# Finding the biaxial strain in the (0001) plane that gives Hf4Al3 (P6/mmm) a target mean nearest-neighbour distance

We want the biaxial strain in the (0001) plane at which Hf4Al3 (P6/mmm) has a mean nearest-neighbour distance of 2.7981 Å, give or take 0.0020 Å. The runs below use PET-OMat-S in UPET. For this one, runs can be done at 0, +1.5, +3 and +4.5 % and nowhere in between.

A first calculation at 0 % comes out at 2.7803 Å. The value so far is too low. Since stretching a crystal usually moves its atoms apart, the next setting to try is +3 %, and that gives 2.8093 Å. The linear estimate through the last two runs is about +1.8 %. Running the nearest setting, +1.5 %, gives 2.7991 Å. +1.5 % is the answer, with 2.7991 Å, reached in three runs.